## Strain along [001] under uniaxial stress and the minimum direct gap of BaTiO3 (P4mm)

Calculations with PBE in VASP 6.6.1 show at which strain along [001] under uniaxial stress the minimum direct gap of BaTiO3 (P4mm) comes to 2.25 eV, within 0.01 eV. Only the settings -4.5, -3, -1.5 and 0 % are available for runs.

A first run at 0 % gives 2.34 eV. The search started from an extreme setting. That run gave a value that was too high. All remaining settings therefore lie on one side. The next choice was −1.5 %, which gave 2.28 eV. This moved toward the target, but not far enough. We go further, to −3 %. The result is 2.21 eV. The search ends without a match. The settings −3 % and −1.5 % are neighbours, and the target of 2.25 eV lies between their results. Neither result is within the tolerance. The closest is −1.5 %, with 2.28 eV. A straight line between the two results reaches the target at about −2.1 %.